For SnSb2Te4 (R-3m), the task is to locate the strain along [1-100] under uniaxial stress that gives a mean nearest-neighbour distance of 3.114 Å, with a tolerance of 0.001 Å. The runs are done with rVV10 in the unnamed plane-wave code. The calculations can only be run at the following settings: -1.5, -1, -0.5 and 0 %.

A first calculation at 0 % yields 3.123 Å. Our current result is too high. We know from physics that stretching a crystal usually moves its atoms apart. This points to −0.5 % as the next setting, and the calculation gives 3.118 Å.

The linear estimate from the last two runs is about −0.90 %. The nearest available setting is −1 %, and there the value is 3.114 Å. Since this lies within the tolerance, no further runs are needed. In total the search took three runs.